## Screening of crystals that contain cadmium for a given band gap

Among 13 crystals that contain cadmium, a crystal with a band gap of 1.251 eV, within 0.050 eV, is sought. Candidates are calculated one after another with WC, using FLEUR. Prior to these calculations, the structures had been relaxed with r2SCAN. The following table lists the candidates with their previously known mean atomic mass.

```
candidate      structure  mean atomic mass (u)
Cs2Cd2Br3Cl3        R-3m                  83.7
CdZnS2              P3m1                  60.5
Ga2CdS4           spinel                  54.3
CdSe           NiAs type                  95.7
CdGeP2             I-42d                  61.7
CdPb3         Cu3Au type                 183.5
ZnCdTe2             P3m1                 108.2
Zn3CdSeS3           P3m1                  60.5
Cd4TeSe3           Pm-3m                 101.8
AlCdSbS              R3m                  73.3
SrCdSn2P4            I-4                  70.2
Cd2SeS                Cm                  84.0
CdAg           CsCl type                 110.1
```

Earlier results for crystals that contain cadmium show that those with a higher mean atomic mass mostly have a smaller band gap. This guides the choice of candidates.

The first crystal taken up is SrCdSn2P4, and its band gap is found to be 0.214 eV. The result lies below the target. Moving to a lower mean atomic mass, the next candidate is Ga2CdS4 (54.3 u), which gives 1.265 eV. With this result inside the tolerance, the search identifies this crystal as the one sought.